Here's a search for the pressure at which Ba2HfO4 (I4/mmm) has a mean nearest-neighbour distance of 2.198 Å (tolerance 0.004 Å). All runs are PBE, done in VASP 6.6.1. Runs are limited to 0, 4, 8 and 12 GPa, and no other settings are available.

The first setting tried is 4 GPa, which gives 2.243 Å.

As the value is too high and pressure usually brings the atoms closer together, the search shifts to 12 GPa. That run gave 2.200 Å. That's within the tolerance, so the search is done.